Among 10 crystals that contain mercury, one with an elastic constant C33 of 90 GPa, within 1 GPa, was sought by calculating candidates in sequence with SIESTA and PBEsol+D3(BJ). Earlier calculations give the mean nearest-neighbour distance for every candidate, as shown below.

\begin{tabular}{lrr}
\hline
candidate & structure & mean nearest-neighbour distance (Å) \\
\hline
AlHgAsSe & R3m & 2.4614 \\
Mg2HgTe2Se & I-4m2 & 2.6858 \\
Cd4HgSe5 & I-4m2 & 2.6301 \\
Cd2HgSe3 & P3m1 & 2.6040 \\
Cd2HgTe3 & P3m1 & 2.7666 \\
MgHg3Se2S2 & R3m & 2.5464 \\
HgCdSe2 & P-4m2 & 2.6075 \\
HgTe & wurtzite & 2.7976 \\
ZnHgSe2 & P-4m2 & 2.4993 \\
Zn2HgTe2Se & I-4m2 & 2.5879 \\
\hline
\end{tabular}

Earlier results for crystals that contain mercury show that those with a larger mean nearest-neighbour distance mostly have a lower elastic constant C33, and I used this to guide the choice.

I began with Cd2HgTe3, which gave 74 GPa.

This is too low, so I turned to a crystal with a smaller mean nearest-neighbour distance: Mg2HgTe2Se, whose mean nearest-neighbour distance is 2.6858 Å. It gave 44 GPa.

Against expectation, Mg2HgTe2Se moved the value away from the target, and the mean nearest-neighbour distance is therefore not the whole story. With the result too low, a smaller mean nearest-neighbour distance was called for, and AlHgAsSe (2.4614 Å) came next, giving 125 GPa.

From the last two results, a linear estimate pointed to a mean nearest-neighbour distance of about 2.5584 Å. Among the remaining candidates, MgHg3Se2S2 was closest, with 2.5464 Å, and its result was 82 GPa.

A straight line through the last two results put the target at a mean nearest-neighbour distance of about 2.5306 Å. Of the remaining candidates, ZnHgSe2 came nearest (2.4993 Å) and gave 89 GPa.

With this result inside the tolerance, this crystal is the one sought, found after five runs.